### Matching the strain normal to the plane of TiMn2 (P6_3/mmc) to a target through the biaxial strain in the (0001) plane

We searched for the biaxial strain in the (0001) plane that brings the strain normal to the plane of TiMn2 (P6_3/mmc) to −1.2 % within 0.3 %, using SevenNet-0 in SevenNet 0.13.0. Runs are available only at -2, -1, +1 and +2 %.

The first run, at +2 %, gives −2.5 %.

So far the result is too low, and a crystal that is stretched in a plane usually gets thinner across it. The search therefore moves to +1 %, with −1.2 %.

This lies close enough to the target of −1.2 %, and the search is complete after two runs.